# Solution: choosing among crystals of three elements by formation energy

Problem: which of 12 crystals of three elements has a formation energy of -0.55 eV/atom, to within 0.10 eV/atom? We calculate the formation energy with r2SCAN in the unnamed code, one candidate at a time. For each candidate we already have the mean atomic mass, which is shown here.

```
candidate,structure,mean atomic mass (u)
Ba2Nb2O7,C2/m,52.04
Ni3PtSi4,Pmc2_1,60.44
NbAl6W,Cmmm,54.83
YCuO2,R-3m,46.11
TiTa2Ru3,P4/mmm,118.83
TaWMo,P3m1,153.58
Sr3SeS2,P-3m1,67.66
NbVN2,P-6,42.97
Sc3AlN4,Pm-3m,27.23
Hf2CN,R3m,95.75
Al2CuRh,Heusler,55.10
TaNb2W,F-43m,137.65
```

In earlier work on crystals of three elements, crystals with a higher mean atomic mass mostly had a higher formation energy. We rely on this trend, within crystals of three elements, to pick the next candidate. The first candidate is Sr3SeS2, and its formation energy comes out as -2.45 eV/atom. The result is below target, so TaNb2W, with a higher mean atomic mass of 137.65 u, is next. It gives -0.04 eV/atom. A linear estimate from the last two points suggests a mean atomic mass near 122.84 u. The closest remaining candidate is TiTa2Ru3, at 118.83 u, which gives -0.52 eV/atom. The search ends here, since this is the crystal we wanted.